**Finding one of the crystals of the CsCl type with the wanted band gap**

We set out to find which of 9 crystals of the CsCl type has a band gap of 1.46 eV, within 0.20 eV, calculating the band gap with HSE06 in the unnamed plane-wave code for one candidate at a time.

The mean atomic mass of every candidate is already known and is listed in the table below.

```
candidate,mean atomic mass (u)
BaTe,132.5
KF,29.0
KI,83.0
KCl,37.3
ZnCu,64.5
BaS,84.7
CsCl,84.2
NaI,74.9
KBr,59.5
```

Among crystals of the CsCl type, a higher mean atomic mass has generally gone together with a smaller band gap in earlier results, so the search was steered accordingly.

1. A first calculation, for KBr, yielded a band gap of 5.10 eV.
2. That was higher than wanted, so the search continued with BaS, which has a higher mean atomic mass at 84.7 u. Its result was 2.44 eV.
3. This is too high, so we turned next to a crystal with a higher mean atomic mass, namely BaTe, whose mean atomic mass is 132.5 u. It gave 1.48 eV.

That matches the target of 1.46 eV, and the search was complete.